This section determines the pressure at which the density of GeC (P3m1) reaches 6.185 g/cm³, within 0.030 g/cm³, using r2SCAN calculations in VASP. Runs can be carried out at 0, 5, 10 and 20 GPa, and at no other setting.

The first run, at 0 GPa, gives 5.889 g/cm³.

The value obtained so far is too low. Since pressure raises the density, the next run uses 5 GPa, which gives 6.039 g/cm³.

A straight line through the last two runs reaches the target at about 9.9 GPa. The nearest available setting is 10 GPa, which gives 6.179 g/cm³.

The target of 6.185 g/cm³ is thereby met within the tolerance, and the search ends after three runs.